Calculations with r2SCAN in the unnamed code are performed on one candidate at a time to find which of 15 crystals of space group Pm-3m has a transverse speed of sound of 3.63 km/s, within 0.20 km/s. Values of the mean nearest-neighbour distance are available from earlier calculations for all candidates and are collected in the table below.

```
candidate   mean nearest-neighbour distance (Å)
Pb4Se3S                                    3.07
Ti3NbC4                                    2.19
Y4Bi3Sb                                    3.15
CsRb3H4                                    3.06
Ca3GeP                                     2.91
CdPb3Te4                                   3.21
Ti4Fe8Sn3C                                 2.47
Cs3RbF4                                    2.97
Yb4Se3S                                    2.88
Ti3CdC                                     2.29
Ti3NbN4                                    2.14
Ca3VO4                                     2.34
MgZn3O4                                    2.13
ZrV3N4                                     2.13
Cs3RbH4                                    3.15
```

Earlier results for crystals of space group Pm-3m show that those with a larger mean nearest-neighbour distance mostly have a lower transverse speed of sound. This trend was used to guide the choice of candidates.

1. A value of 1.69 km/s is found for the first candidate, CdPb3Te4.
2. To raise the result, a crystal with a smaller mean nearest-neighbour distance is selected: Yb4Se3S (2.88 Å). Its calculation yields 2.35 km/s.
3. From a straight line through the last two points, the target is expected near a mean nearest-neighbour distance of 2.24 Å. Among those remaining, Ti3CdC (2.29 Å) is nearest, and its calculation gives 4.31 km/s.
4. The last two results, joined by a straight line, indicate a mean nearest-neighbour distance of approximately 2.49 Å. The candidate closest to this, Ti4Fe8Sn3C (2.47 Å), gives 3.54 km/s.

This crystal is therefore the one that was sought, and the search was concluded after four runs.